Screening crystals that contain arsenic by their density

The target is a density of 5.33 g/cm³, with a tolerance of 0.10 g/cm³. There are 15 crystals that contain arsenic to choose from. We calculate them one at a time, with PBE in GPAW.

Before starting, look at the mean atomic mass. The table gives it for all candidates.

```
candidate	mean atomic mass (u)
Al2In3As4P (Cm)	73
ScAsO4 (I4_1/amd)	31
Ga8Sb3As5 (Cm)	81
Fe2SbAsS2 (Pc)	62
AlGaInAs3 (P3m1)	73
Al3Ga3SbAs5 (P3m1)	66
K4ZnBiAs (R3m)	72
AlInSbAs (Pm)	85
Al2BAs3 (P3m1)	48
Al2GaAs2P (P1)	51
FeAgAs (P4/nmm)	80
GaInSbAs (Pmm2)	95
Ga3SbAs2 (I-4m2)	80
Al2Ga2Sb3As (Fmm2)	79
Zn2SiGeAs4 (I-4)	66
```

Earlier work on crystals that contain arsenic gives us a hint. If the mean atomic mass is higher, the density is mostly higher as well. We follow this hint when choosing. We start with Ga3SbAs2. The calculation gives 5.13 g/cm³. The target is higher than this. We move to a crystal with a higher mean atomic mass. That is Ga8Sb3As5, at 81 u. The result is 5.14 g/cm³. The result is below what we want. We turn to AlInSbAs, which has a higher mean atomic mass of 85 u. Its calculation gives 4.75 g/cm³. Here the rule of thumb fails. AlInSbAs moved us away from the target. The mean atomic mass does not explain everything. We continue. Because the result lies below the target, the choice falls on a crystal with a higher mean atomic mass, namely GaInSbAs (95 u). The calculated value is 5.33 g/cm³. That is a match. The crystal meets the target of 5.33 g/cm³, and the search ends after four runs.